Target: a minimum direct gap of 1.944 eV, within 0.100 eV, among 10 crystals that contain aluminium. Candidates are calculated sequentially with r2SCAN in VASP 6.6.1. Structural relaxation was carried out separately, using PBEsol, before the properties were calculated.

The table below gives the known mean atomic mass of every candidate.

| candidate | mean atomic mass (u) |
|---|---|
| Sr2TaAlO6 (C2/m) | 47.92 |
| Y3Sc2AlN6 (Cm) | 38.97 |
| VAlFe2 (Heusler) | 47.40 |
| Al5GaAg6O12 (P-31m) | 43.49 |
| AlIn2As3 (P3m1) | 80.23 |
| Ba3NbAlO7 (I4mm) | 53.66 |
| Al3AsP2 (Cc) | 36.30 |
| MgAl2S4 (Pnma) | 29.50 |
| YSc2AlN4 (C2/m) | 32.73 |
| AlCuW2O8 (C2/c) | 48.85 |

In earlier results for crystals that contain aluminium, crystals whose mean atomic mass is higher mostly have a minimum direct gap that is smaller. This trend steers the search.

We begin with Y3Sc2AlN6, which gives 1.169 eV. The result lies below the target. We therefore move to a lower mean atomic mass and try MgAl2S4 (29.50 u), which gives 3.540 eV. A linear estimate from the last two results suggests a mean atomic mass of roughly 35.87 u. The nearest remaining candidate is Al3AsP2, at 36.30 u, which yields 2.034 eV. That matches the target within the tolerance, and the search stops.